Finding the pressure that gives Zn4TeSe3 (P-43m) the desired band gap

At which pressure does the band gap of Zn4TeSe3 (P-43m) come to 0.808 eV, within 0.020 eV? The question was answered with LDA calculations carried out in Elk. The geometries were taken from an earlier relaxation with PBE. Runs are available at 0, 2, 4 and 8 GPa and at no other settings, which means the setting in question can only be one of these.

Starting at 0 GPa, the calculation gives 0.706 eV.

With the first run placed at an extreme setting and its result too low, the remaining choices all lay on one side of it. The search therefore continued with 2 GPa, and the result there was 0.817 eV.

This satisfies the tolerance, and the search is complete.

Between the runs, a value of exactly 0.808 eV would correspond to about 1.84 GPa.